Effect of thickness of a film with (10-10) faces on the density of states near the Fermi level of CoAg (R-3m)

Calculations with PBEsol in VASP were run to find the thickness of a film with (10-10) faces that brings the density of states near the Fermi level of CoAg (R-3m) to 1.15 states/eV per atom, within 0.02 states/eV per atom. At present, runs can be set up at 3.9, 4.6, 5.4 and 6.2 Å only.

Starting at 5.4 Å, the calculation yields 1.19 states/eV per atom.

With the value above the target and only one run so far, a second run at 3.9 Å is needed. It yields 1.66 states/eV per atom.

At 6.2 Å, on the opposite side, the result is 1.14 states/eV per atom.

This lies within the tolerance, and the search ends here.